The aim is to find, among 13 point defects in crystals that contain arsenic, a crystal whose defect formation energy is -0.9 eV within 0.2 eV. We calculate one candidate after another, using SevenNet-0+D3(BJ) in SevenNet. The table below gives the maximum shift of a host atom for each candidate, as obtained in earlier calculations.

| candidate | crystal structure | defect | max. shift of a host atom (Å) |
|---|---|---|---|
| Al5SbAs3P | Cm | Al vacancy (next to 2 As and 2 P), cell of 29 atoms | 0.315 |
| Al5As3P2 | R3m | P vacancy (site 1 of 2), cell of 39 atoms | 0.807 |
| GaInAsP | R3m | P vacancy, cell of 27 atoms | 0.491 |
| AlIn2SbAs2 | P3m1 | Sb vacancy, cell of 23 atoms | 0.637 |
| AlGaAsP | R3m | As-on-Al antisite, cell of 28 atoms | 0.108 |
| Al3In3As5P | Pmm2 | As vacancy (site 5 of 5), cell of 23 atoms | 1.022 |
| AlGa5As4P2 | Pm | As vacancy (site 2 of 4), cell of 23 atoms | 0.577 |
| AlInAsP | R3m | As interstitial, cell of 33 atoms | 0.848 |
| In3As2P | I-4m2 | As vacancy, −1.5% biaxial strain in the (001) plane, cell of 29 atoms | 0.564 |
| InAs | zinc blende | Li interstitial, cell of 33 atoms | 0.070 |
| Al3Ga2As5 | R3m | F interstitial, cell of 31 atoms | 0.325 |
| Ga3SbAs2 | P3m1 | As-on-Sb antisite (site 2 of 2), cell of 36 atoms | 0.156 |
| Al5InAs6 | P3m1 | In-on-Al antisite (site 4 of 5), cell of 48 atoms | 0.164 |

Previous results for point defects in crystals that contain arsenic point to a simple trend, in which those with a larger maximum shift of a host atom mostly also have a higher defect formation energy. The choice of candidates follows this trend. We start with the Al vacancy in Al5SbAs3P, which gives 2.7 eV. That is too high, so next comes a crystal with a smaller maximum shift of a host atom: the Li interstitial in InAs, whose maximum shift of a host atom is 0.070 Å. It gives -0.8 eV. So this is the crystal in question, and no further candidates need to be checked.